The aim is to find the share of Si replaced by Ge that brings the formation energy of CoPd4PtSi3 (Pm) to −0.55 eV/atom, within a tolerance of 0.01 eV/atom. The calculations are carried out with PET-OMat-S in UPET 0.3.1. Calculations could be carried out only at the following settings: 0, 33.3, 66.7 and 100 %.

Starting at 33.3 %, the calculation yielded −0.50 eV/atom. The value exceeds the target, and one run alone does not indicate the direction. A second run at 66.7 % gave −0.42 eV/atom. According to a linear estimate based on the last two runs, the target lies at about 12 %. The nearest possible setting is 0 %, and it gave −0.55 eV/atom. This result falls within the accepted tolerance around the target of −0.55 eV/atom. No further setting was tested.